**Adjusting pressure to reach a target density in ZnH6C2 (P2_1/c)**

This search looks for the pressure that brings the density of ZnH6C2 (P2_1/c) to 2.111 g/cm³ within 0.020 g/cm³. All runs use rVV10 in the unnamed plane-wave code. The available settings are 0, 1, 2 and 3 GPa, and runs at settings in between are not possible.

The first run, at 0 GPa, gives 1.837 g/cm³.

Our value at this stage is too low, and pressure raises the density. The next setting is therefore 1 GPa, with a result of 1.994 g/cm³.

The linear estimate through the last two points is about 1.7 GPa. At 2 GPa, the nearest setting available, the result is 2.107 g/cm³.

The search is complete after three runs, since the value meets the tolerance.